## RuWO4 (Cmmm): search over thickness of a film with (010) faces for a target mean nearest-neighbour distance

I am searching for the thickness of a film with (010) faces that brings the mean nearest-neighbour distance of RuWO4 (Cmmm) to 1.9470 Å, within 0.0005 Å. Each run is a PBEsol calculation in VASP 6.6.1. My runs have to be done at one of 3.4, 6.8, 10.3 and 13.7 Å.

First setting tried: 10.3 Å. Result: 1.9422 Å. That is too low, and one run does not tell me which way to go, so I made a second run at 6.8 Å. It gives 1.9420 Å.

The last step went the wrong way, so I went to 13.7 Å, on the other side. It gives 1.9469 Å. That matches 1.9470 Å within tolerance. Done.

All runs from this entry, in the order I carried them out, are in the table below.

| thickness (Å) | mean nearest-neighbour distance (Å) |
|---|---|
| 10.3 | 1.9422 |
| 6.8 | 1.9420 |
| 13.7 | 1.9469 |